Let's find, for InCuO2 (R-3m), the share of In replaced by Sc at which the volume per atom is 12.54 Å³, allowing 0.06 Å³ either way. The calculations are done with PBEsol in the unnamed code. The runs available to us cover 0, 33.3, 66.7 and 100 %, and nothing in between.

We start at 33.3 % and get 13.32 Å³. Since the value is above the target and one run doesn't show the direction, we add a second run at 100 %, which gives 12.53 Å³. Close enough to 12.54 Å³, and the search ends after two runs. To get exactly 12.54 Å³, interpolation between the runs suggests about 99.2 %.